Screening of crystals of space group P-3m1 for formation energy

The aim is to find, among 11 crystals of space group P-3m1, one with a formation energy of -0.8182 eV/atom to within 0.1000 eV/atom. Candidates are calculated one after another using SevenNet-l3i5 in SevenNet.

Values of the mean nearest-neighbour distance, taken from earlier calculations, are shown for every candidate in the table.

```
candidate   mean nearest-neighbour distance (Å)
ScAl3O6                                   1.909
Cu2SiSnO4                                 1.969
ScGaCu2O4                                 1.906
Zr2HfN3                                   2.261
ScGa2InS6                                 2.472
RuMo                                      2.659
Rb2ZnNiCl6                                2.652
La2YAl3O9                                 2.041
SrCa2N2                                   2.491
Hf2TaC2N                                  2.267
TiCrSb2                                   2.736
```

Guided by earlier results for crystals of space group P-3m1, in which a larger mean nearest-neighbour distance mostly came with a higher formation energy, the search picks its candidates accordingly.

The search starts with RuMo, whose formation energy is found to be 0.2434 eV/atom. This is too high, so a crystal with a smaller mean nearest-neighbour distance comes next: Hf2TaC2N, whose mean nearest-neighbour distance is 2.267 Å. It gives -1.2241 eV/atom. Joining the last two results by a straight line gives a mean nearest-neighbour distance of roughly 2.375 Å for the target. With a mean nearest-neighbour distance of 2.472 Å, ScGa2InS6 is the closest of those left, and its result is -0.7997 eV/atom. With this value inside the tolerance, the search is complete after three runs.